Tuning the strain normal to the plane of LaNi5 (P6/mmm) by biaxial strain in the (0001) plane

The aim is the biaxial strain in the (0001) plane at which LaNi5 (P6/mmm) has a strain normal to the plane of -0.52 %, within 0.10 %. Runs with CHGNet 0.3.0 in the chgnet package are used to find it. Runs are available only at -1, -0.5, +0.5 and +1 %.

A first calculation at +1 % yields -1.04 %. So far the value was too low. The next setting, +0.5 %, lies on the side indicated by the fact that a crystal that is stretched in a plane usually gets thinner across it. Its result was -0.52 %. The value is close enough to the target, so no further run is needed. The search took two runs.